The goal is an electron affinity of 4.36 eV for SnSb2Te4 (single layer), with a tolerance of 0.05 eV, and the setting we vary is the biaxial strain in its plane. Each run is a PBEsol calculation in GPAW. The set of possible runs is limited to -1.5, 0, +1.5 and +3 %.

Starting at 0 %, the result is 4.28 eV. That's too low, but one run doesn't tell us which way to go, so we try +1.5 % next. It gives 4.51 eV. Here we run out of settings. The target, 4.36 eV, falls between the results for 0 % and +1.5 %, which sit next to each other in the list, yet both miss the tolerance. The nearest is 0 % with 4.28 eV, and a linear estimate between them puts the target at roughly +0.5 %.